Setting biaxial strain in the (0001) plane to reach a chosen mean nearest-neighbour distance in Si5GeN8 (R-3m)

At which biaxial strain in the (0001) plane does the mean nearest-neighbour distance of Si5GeN8 (R-3m) reach 1.8167 Å, within 0.0020 Å? This is determined here through PET-OMat-S calculations in UPET. Calculations are available only at the following settings: -3, -2, -1 and 0 %.

The first run, at 0 %, gives 1.8270 Å. At this stage the result is too high. It is known that stretching a crystal usually moves its atoms apart. The search therefore moves to -1 %, where the value is 1.8153 Å. The value is sufficiently close to the target of 1.8167 Å, and the search is complete after two runs. An interpolation between the runs places the exact value of 1.8167 Å at approximately -0.88 %.